The task is to find the biaxial strain in the (001) plane at which Be2C (antifluorite) has a lattice thermal conductivity at 300 K of 106.5 W/(m K), to within 3.0 W/(m K). The answer is sought through PET-OMat-S calculations in UPET. Runs can be performed only at -3, -1.5, 0, +1.5 and +3 %.

At +3 %, the starting point, the result is 72.9 W/(m K). The search began at the end of the range. That first value was too low. So the remaining settings all lie on one side. Next comes 0 %, which gives 107.3 W/(m K). That result lies within the tolerance, and the search is complete.